We want to know the biaxial strain in the (001) plane for which the volume per atom of In2PtBi2 (C2/c) comes to 26.43 Å³ within 0.03 Å³. Calculations with PBE, carried out in Quantum ESPRESSO 7.5, will tell us. Only 0, +1.2, +2.4 and +3.6 % are available as settings for the runs, and any answer must be chosen from among them.

At +1.2 %, where we start, the calculation gives 26.75 Å³. Since the value is too high and stretching a crystal usually gives it more volume, there is no need to test settings on the other side. The next run, at 0 %, produces 26.41 Å³. The result is within the accepted tolerance, so we can stop. For an exact value of 26.43 Å³, interpolation between the runs gives a setting of about +0.07 %.